The question is which biaxial strain in the (11-20) plane brings the band gap of GaInN2 (P3m1) to 0.25 eV, within 0.01 eV. Calculations with PBE in VASP answer it. The available settings are -3, -1.5, 0 and +3 %. No others can be run.

First setting: 0 %. Result: 0.21 eV. Too low. A probe at -1.5 % is needed to find the direction. It yields 0.25 eV. This matches the target within the tolerance. The search ends here.